Finding the thickness of a film with (11-20) faces at which Mg2Cd2TeSe3 (P3m1) reaches a target minimum direct gap

For Mg2Cd2TeSe3 (P3m1), which thickness of a film with (11-20) faces brings the minimum direct gap to 2.86 eV, within 0.04 eV? We calculate it with RPBE, using SIESTA. We used structures already relaxed with PBE and did not relax them again. The available runs are at 4.4, 6.6, 8.8 and 11 Å only.

Run one, at 6.6 Å: 2.30 eV. That is too low. One run does not tell us which way to go, so we try 4.4 Å next and get 2.84 eV. That lands within the tolerance around the target 2.86 eV, and we stop.